The question for HfN (rock salt) is at which share of N replaced by C its bulk modulus reaches 242.8 GPa, within 1.0 GPa. We are answering it with PBE calculations in the unnamed plane-wave code. The available settings are 0, 25, 50, 75 and 100 %, and nothing in between can be run.

The first run, at 50 %, gives 250.7 GPa.

Since the value is too high and one run can't show the direction, we checked 75 % as well, which gives 243.4 GPa.

This meets the target of 242.8 GPa within the tolerance, and the search is finished.